Task: find the share of Si replaced by Ge at which the lattice parameter b of TiSi (Cmmm) reached 4.19 Å, within 0.01 Å. Calculations were run with PET-OMAD-S in UPET 0.3.1. We could run the calculations at 0, 6.25, 12.5 and 25 %, and at no other settings.

First run at 25 %: 4.22 Å. The first run had used a setting at one end of the range, and its result was too high. Only settings on one side were left, so 6.25 % came next. It gave 4.13 Å. Target bracketed by 6.25 % and 25 %. Next run at 12.5 %, in between: 4.15 Å. No setting met the target of 4.19 Å. The neighbouring settings 12.5 % and 25 % bracketed it, but neither result was within the tolerance. The closest was 25 %, with 4.22 Å. A straight line between the two results reached the target at about 19.6 %.